The question addressed here is what biaxial strain in the (0001) plane gives HfReSe2S2 (P-6m2) a density of 7.56 g/cm³, allowing a deviation of 0.03 g/cm³. It is answered by calculations with PBE+D3(BJ) in VASP. Calculations are available only at -2.4, -1.2, 0, +1.2 and +2.4 %.

A first calculation at 0 % gives a value of 7.89 g/cm³.
The result up to this point is too high. Given that stretching a crystal usually lowers its density, the setting +1.2 % is taken next, and it gives 7.72 g/cm³.
The last two runs, joined by a straight line, point to approximately +2.3 %. At +2.4 %, the closest available setting, the value is 7.57 g/cm³.
As this lies within the tolerance around the target value, 7.56 g/cm³, the search stops here after three runs.